This memo sets out a search for the biaxial strain in its plane giving Ge2SeS (single layer) an ionisation energy of 4.78 eV within 0.03 eV, using PBEsol calculations in VASP 6.6.1. Calculations can only be run at the following settings: -1.2, 0, +1.2 and +2.4 %.

The first run, at 0 %, gives 4.41 eV.

The value is below the target. With only one point the direction is unknown, so we tried -1.2 %, which gives 4.20 eV.

On a linear estimate the target lies at roughly +2.1 %, so the next run was at +2.4 %. It gives 4.79 eV.

That is close enough to the target, and the search stops at this point.